Which biaxial strain in the (0001) plane gives the band gap we want for Mo2SeS3 (P-3m1)

Goal: find the biaxial strain in the (0001) plane that brings the band gap of Mo2SeS3 (P-3m1) to 0.434 eV, give or take 0.007 eV. Method: LDA, code: Elk. The atomic positions and cell shapes used here were obtained earlier with PBE+D3(BJ). Runs are possible only at 0, +1, +2 and +3 %.

Starting point: 0 %, which gives 0.469 eV.
Because the first run already used an extreme setting and its value was too high, the search can only move in one direction. We tried +1 % next, which gives 0.450 eV.
A straight line through the last two runs reaches the target at about +1.8 %. The nearest setting we can use is +2 %, and it gives 0.432 eV.
That is within the tolerance, so the search ends here.